Which of 8 crystals of space group Pmm2 has a mean nearest-neighbour distance of 2.014 Å, within 0.020 Å? We calculate the mean nearest-neighbour distance one candidate at a time with LDA in the unnamed plane-wave code. The following table collects the mean atomic mass, which is known in advance for all candidates.

```json
[
  {"candidate": "Fe2CoNi5Pt4", "mean atomic mass (u)": 103.70},
  {"candidate": "Cs2ZnPbBr6", "mean atomic mass (u)": 101.78},
  {"candidate": "BaZr2PbO6", "mean atomic mass (u)": 62.30},
  {"candidate": "SrZr2PbO6", "mean atomic mass (u)": 57.33},
  {"candidate": "SrCaTiSnO6", "mean atomic mass (u)": 39.03},
  {"candidate": "KTiSeS", "mean atomic mass (u)": 49.50},
  {"candidate": "SiGeSn2", "mean atomic mass (u)": 84.53},
  {"candidate": "CaZr2PbO6", "mean atomic mass (u)": 52.57}
]
```

The choice of candidates was guided by earlier results for crystals of space group Pmm2, in which a higher mean atomic mass mostly came with a larger mean nearest-neighbour distance.

The first calculation, for SrZr2PbO6, yields 2.125 Å. To bring the result down, we choose a crystal with a lower mean atomic mass, KTiSeS at 49.50 u, which gives 2.503 Å. The result for KTiSeS runs against the rule of thumb and away from the target, indicating that the mean atomic mass does not fully determine it. The search proceeds. Since the result lies above the target, we turn to a crystal with a lower mean atomic mass, namely SrCaTiSnO6 (39.03 u), which yields 2.023 Å. This is the crystal that was sought, and the search ends here.